The question is at which thickness of a film with (110) faces the band gap of ZnSe (zinc blende) equals 2.39 eV, to within 0.04 eV. It is answered by PBE calculations carried out in GPAW 26.7.0. Runs are available only at the following settings: 4.1, 8.1, 12.2 and 16.2 Å.

At 8.1 Å, the calculated value is 1.85 eV. The value is too low, and the direction of change is not yet known. A second run at 4.1 Å gives 2.40 eV. This value lies within the tolerance around the target of 2.39 eV, so the search stops here.